# Tuning the band gap of AlGa5In2N8 (Cm) through the biaxial strain in the (100) plane

We now ask at which biaxial strain in the (100) plane the band gap of AlGa5In2N8 (Cm) reaches 0.95 eV, to within 0.01 eV, and we answer this with calculations using PBEsol in VASP 6.6.1. We should keep in mind that runs are possible only at 0, +1.5, +3 and +4.5 %.

The first run, at +3 %, gives 1.09 eV. That lies above the target. With only one run we do not yet know which way to move, so we add a run at 0 %, which yields 1.15 eV. The direction was wrong, so we move to the other side, to +4.5 %, and find 0.95 eV. This meets the target of 0.95 eV within the tolerance, which brings the search to an end.